Among 10 crystals of two elements, the workflow searches for one with a density of 12.78 g/cm³ within 0.30 g/cm³. The density is obtained from PBEsol calculations in the unnamed plane-wave code, one candidate at a time. Each candidate's mean atomic mass is already known. The table below lists these values.

```
candidate,mean atomic mass (u)
In2O3 (R3m),56
HfCo2 (cubic Laves),99
FeS (NiAs type),44
Pd3Se2 (R32),95
YIr2 (cubic Laves),158
Si2C (P3m1),23
FeCo5 (P-6m2),58
Zr3Ag (I4/mmm),95
Al3Mo (Cu3Au type),44
SnSe (CsCl type),99
```

In earlier results for crystals of two elements, the density mostly rises with the mean atomic mass, so that a higher mean atomic mass goes with a higher density. The candidates are chosen accordingly.

The first crystal to be calculated is Zr3Ag, and the result is 7.73 g/cm³.

To bring the value up, the next candidate should have a higher mean atomic mass. The choice is YIr2, at 158 u, which gives 14.94 g/cm³.

The last result exceeds the target, so HfCo2 is calculated next, with a lower mean atomic mass of 99 u. It gives 12.69 g/cm³.

This crystal is the one that was looked for, so the search ends here.